The task is to find, among 15 crystals that contain lithium, a crystal whose maximum zone-centre phonon frequency without LO shift is 827.03 cm⁻¹ to within 60.00 cm⁻¹. Candidates are computed one by one with PBEsol in Quantum ESPRESSO. Earlier calculations give the following values of volume per atom for the candidates.

| candidate | structure | volume per atom (Å³) |
|---|---|---|
| LiHF2 | R-3m | 8.47 |
| Li8HfO6 | R-3 | 8.75 |
| LiBr | zinc blende | 24.47 |
| LiRePb2O6 | Fm-3m | 12.21 |
| LiTiAlPd | F-43m | 14.11 |
| LiTa2HO6 | R3 | 10.91 |
| Li2SiO3 | Cmc2_1 | 9.82 |
| LiHS | Ama2 | 15.20 |
| Li2Ag | P6/mmm | 15.64 |
| CaLi2PbO4 | I-42m | 12.24 |
| Li2PbO3 | Cmc2_1 | 12.45 |
| LiInO | P4/mmm | 13.18 |
| LiC | Immm | 11.38 |
| Li2InPd | F-43m | 15.67 |
| Na3LiBr4 | P-43m | 32.02 |

We choose with a rule drawn from earlier results for crystals that contain lithium: a larger volume per atom mostly means a lower maximum zone-centre phonon frequency without LO shift.

We calculate Li2SiO3 first and obtain 1017.22 cm⁻¹. That is too high, so next we take a crystal with a larger volume per atom: LiC, whose volume per atom is 11.38 Å³. It gives 1885.91 cm⁻¹. Contrary to the rule of thumb, LiC takes us further from the target. The volume per atom is clearly not the only factor, and the search goes on. To bring the value down, we pick LiBr, whose volume per atom of 24.47 Å³ is larger. This yields 291.89 cm⁻¹. That is too low, so next we take a crystal with a smaller volume per atom: Li2InPd, whose volume per atom is 15.67 Å³. It gives 383.30 cm⁻¹. To bring the value up, we pick CaLi2PbO4, whose volume per atom of 12.24 Å³ is smaller. This yields 535.72 cm⁻¹. The result lies below the target. We therefore move to LiRePb2O6, with a smaller volume per atom of 12.21 Å³, and obtain 820.75 cm⁻¹. The search is therefore over: this crystal meets the requirement.